To find the biaxial strain in the (110) plane at which Ga2SbAs (P-4m2) has an in-plane stress of -0.737 GPa (within 0.100 GPa), I ran a series of PBE calculations with VASP. Runs are only possible at -1.6, -0.8, +0.8 and +1.6 %, so the answer has to come from one of those settings.

At +0.8 %, the first result is 0.663 GPa. Because more stretching needs more tensile stress, a result that is too high points toward -0.8 %. Running that setting gives -0.709 GPa. The result is within the tolerance, which ends the search after two runs.